## Finding the pressure that gives ZnCdTe2 (R3m) a chosen minimum direct gap

At which pressure does the minimum direct gap of ZnCdTe2 (R3m) reach 2.08 eV, within 0.01 eV? Calculations with PBE0@PBE in GPAW 26.7.0 answer this. Before these calculations, all crystal structures had been relaxed with PBE. Runs are possible only at 0, 0.5, 1 and 2 GPa.

The search begins at 0 GPa, which gives 2.03 eV. The first run used a setting at one end of the range. Its value was too low. Only settings on one side remain. The next run uses 0.5 GPa. It gives 2.08 eV. This is within the tolerance. The search ends.